AlAg (Pmmn): biaxial strain in the (010) plane required for a target mean nearest-neighbour distance

The biaxial strain in the (010) plane is sought at which AlAg (Pmmn) has a mean nearest-neighbour distance of 2.71 Å, within 0.01 Å, using calculations with PBE in CP2K. Calculations are available only at -1.2, 0, +1.2 and +2.4 %.

Starting at 0 %, the result is 2.73 Å. The result is too high, and because stretching a crystal usually moves its atoms apart, the search moves to −1.2 %, where the value is 2.70 Å.

This lies within the tolerance, and the search ends after two runs. Interpolation between the runs puts exactly 2.71 Å at about −0.80 %.